# Finding the biaxial strain in the (100) plane at which Ga2SbAs (P-4m2) reaches a given volume per atom

We want to find the biaxial strain in the (100) plane that brings the volume per atom of Ga2SbAs (P-4m2) to 24.221 Å³, with a tolerance of 0.090 Å³, using LDA calculations in GPAW 26.7.0. The setting cannot be varied freely here, because results can be obtained at -3, -1.5, 0, +1.5 and +3 % and at no other values.

A first calculation at 0 % yields 24.891 Å³. At this stage the value is too high. It is known that stretching a crystal usually gives it more volume, and so the setting −3 % should bring the value closer to the target. The run gives 23.922 Å³. From a linear estimate through the last two runs, the target should lie near −2.1 %. The closest setting on offer is −1.5 %, which gives 24.382 Å³. Both neighbouring settings, −3 % and −1.5 %, miss the target of 24.221 Å³, one from each side, and neither comes within the tolerance. We therefore take the closer, −1.5 %, with 24.382 Å³. A linear estimate between the two results suggests that the target would be met at about −2.0 %, a setting not among those available.